**Minimum direct gap across crystals that contain phosphorus: searching for a target value**

Out of 11 crystals that contain phosphorus, the goal is one with a minimum direct gap of 1.31 eV, within 0.06 eV. Candidates are calculated one after another with LDA in GPAW 26.7.0. Before these calculations, the structures had been relaxed with a different method, r2SCAN. The table below gives the known mean atomic mass of each candidate.

```
candidate     structure  mean atomic mass (u)
B4PN3                Pm                    15
ZnP2             Pna2_1                    42
Al3Ga2InP6           Pm                    43
K3P            P6_3/mmc                    37
Ga2InAs2P          Imm2                    73
AlIn2AsP2          P3m1                    66
AlGaIn2P4         P-4m2                    56
Al6As5P              Pm                    47
Al3InP4              Pm                    40
AlP            P4_2/mnm                    29
AlGaIn3As3P2         Cm                    73
```

A rule of thumb from earlier work on crystals that contain phosphorus: where the mean atomic mass is higher, the minimum direct gap is mostly smaller. This guides the choice here.

1. I started with AlIn2AsP2, which gives 0.45 eV.
2. To bring the value up, the next candidate needs a lower mean atomic mass. That is ZnP2, with 42 u, which gives 1.77 eV.
3. The linear estimate through the last two runs is a mean atomic mass near 50 u. The best match left is Al6As5P, with 47 u, giving 1.33 eV.

So this crystal is the one, found after three runs.